Which crystal, of 10 crystals that contain potassium, reaches a formation energy of -2.9184 eV/atom, within 0.0800 eV/atom? Candidates are calculated singly with SCAN in VASP 6.6.1.

Each candidate's volume per atom is already known from earlier calculations, as listed below.

| candidate | volume per atom (Å³) |
|---|---|
| K2IBrO6 (R3m) | 17.0 |
| KLaSn2O6 (P4/mmm) | 13.3 |
| KLaTa2O6 (Fm-3m) | 12.9 |
| K3SbTe4 (I-43m) | 38.7 |
| K2MgO2 (Immm) | 17.8 |
| KScZr2O6 (Amm2) | 14.0 |
| KCdCO3F (P-6m2) | 13.9 |
| K2PtF6 (P-3m1) | 14.3 |
| K2TeO3 (P-3) | 19.8 |
| KLiSe (P4/nmm) | 24.2 |

Earlier results for crystals that contain potassium show that those with a larger volume per atom mostly have a higher formation energy. This guides the choice of candidate.

1. K3SbTe4 comes first. Its formation energy is -0.7686 eV/atom.
2. The last result is too high. A smaller volume per atom points to K2TeO3 (19.8 Å³), which gives -1.6954 eV/atom.
3. That is too high, so the next candidate has a smaller volume per atom: KLaTa2O6, at 12.9 Å³. It gives -3.0483 eV/atom.
4. A straight line through the last two results puts the target at a volume per atom of about 13.6 Å³. KLaSn2O6 comes nearest among those left, at 13.3 Å³, and gives -2.4428 eV/atom.

The search ends here without a match. Going by the results so far and the search rule, the wanted crystal should have a volume per atom between 12.9 Å³ and 13.3 Å³. None of the untried candidates falls in that range. The closest result was that of KLaTa2O6, at -3.0483 eV/atom.